# Matching a desired surface energy within a set of films that contain nickel

This search goes through 10 films that contain nickel to find one with a surface energy of 1.8 J/m² within 0.1 J/m². The calculations use PW91 in SIESTA 5.4.2, one crystal at a time.

Earlier calculations provide the mean nearest-neighbour distance for every candidate, as summarised below.

```
candidate	crystal structure	film	mean nearest-neighbour distance (Å)
NiSi(001)	P2_13	8.9 Å	2.3394
Li2NiAuO4(100)	I-4m2	6.5 Å	1.9956
NiCu2(001)	I4/mmm	15.8 Å	2.5012
NiIrGe2(010)	P2_1/m	5.4 Å	2.4177
Al3Ni2(0001)	P-3m1	14.7 Å	2.4469
Ni2CuIr(110)	Pmmm	4.2 Å	2.5183
ZrNi(110)	Cmcm	12.5 Å	2.6021
Co2NiIr(110)	Pmmm	4.2 Å	2.4581
Ni3Mo(100)	Pmmn	6.4 Å	2.4917
NiW(101)	P4/mmm	10.8 Å	2.6051
```

The choice of candidates is guided by earlier results for films that contain nickel, in which a larger mean nearest-neighbour distance mostly came with a higher surface energy.

The search begins with NiIrGe2(010). Its calculated surface energy is 1.6 J/m². That is below the target, so we choose Co2NiIr(110), whose mean nearest-neighbour distance of 2.4581 Å is larger. It gives 2.4 J/m². Following a straight line through the last two results, the target should lie near a mean nearest-neighbour distance of 2.4278 Å. The closest remaining candidate, Al3Ni2(0001) at 2.4469 Å, gives 1.8 J/m². It matches the target of 1.8 J/m² within the tolerance, and the search stops after three runs.